Which of these 12 crystals of three elements reaches a volume per atom of 11.24 Å³, to within 0.60 Å³? Candidates were calculated one by one, PBEsol in CP2K.

For guidance, the known mean atomic mass of every candidate is listed below.

\begin{tabular}{lrr}
\hline
candidate & structure & mean atomic mass (u) \\
\hline
SiGePb2 & C222 & 128.8 \\
TaSiC2 & R3m & 58.3 \\
HfSn3O8 & R-3 & 55.2 \\
GeSn3O8 & R-3 & 46.4 \\
Ti2N2O & Cmc2\_1 & 27.9 \\
Ta2Cu3Ag & P3m1 & 110.1 \\
TiSnS4 & P-4m2 & 49.1 \\
SiGeSn2 & Pmm2 & 84.5 \\
BaFe2As2 & I4/mmm & 79.8 \\
Si3GeC2 & C222\_1 & 30.2 \\
YAl2N3 & P-3m1 & 30.8 \\
TiNi2Sb & P6\_3/mmc & 71.8 \\
\hline
\end{tabular}

In crystals of three elements, the mean atomic mass and volume per atom have mostly moved together in earlier results: a higher mean atomic mass, a larger volume per atom. That is used to pick the next candidate.

The calculated volume per atom of TiNi2Sb, the first candidate, is 14.61 Å³.

Too high. Moving to a lower mean atomic mass, I ran HfSn3O8 (mean atomic mass 55.2 u) and got 11.52 Å³.

That is close enough to 11.24 Å³ to be within the tolerance, so this crystal is the one sought.